G0W0@PBE calculations in VASP, one candidate at a time, are used to find which of 10 crystals of space group R3c has a band gap of 3.615 eV to within 0.200 eV. Geometry relaxation was done separately, with PBEsol. The table lists the mean atomic mass, known beforehand, for each candidate.

```
candidate  mean atomic mass (u)
TiZnO3                       32
ScBiO3                       60
CdTiO3                       42
ScInO3                       42
GaInS3                       56
AlInO3                       38
ScAlO3                       24
MgPbO3                       56
ScGaO3                       33
MgSnO3                       38
```

Among crystals of space group R3c, a higher mean atomic mass has mostly gone with a smaller band gap in earlier results. The search uses this to pick candidates. Starting with GaInS3: 1.063 eV. Below target. Next is AlInO3, with a lower mean atomic mass of 38 u: 4.159 eV. Above target. Next is CdTiO3, with a higher mean atomic mass of 42 u: 3.721 eV. This crystal meets the target within the tolerance. The search stops here.